Finding the pressure that gives Li2O (antifluorite) a chosen minimum direct gap

We want to find the pressure at which Li2O (antifluorite) has a minimum direct gap of 5.94 eV, give or take 0.03 eV. To get there we run LDA calculations in GPAW. The list of possible settings is short: 0, 3, 6 and 9 GPa. Nothing outside that list can be run.

We begin at 0 GPa, which gives 5.51 eV. Since the first run sat at one end of the range and its value was already too low, there is only one direction left to go. So we move to 6 GPa, which gives 5.95 eV. This result is close enough to the target of 5.94 eV, which ends the search. For the record, an interpolation between runs puts exactly 5.94 eV at roughly 5.86 GPa.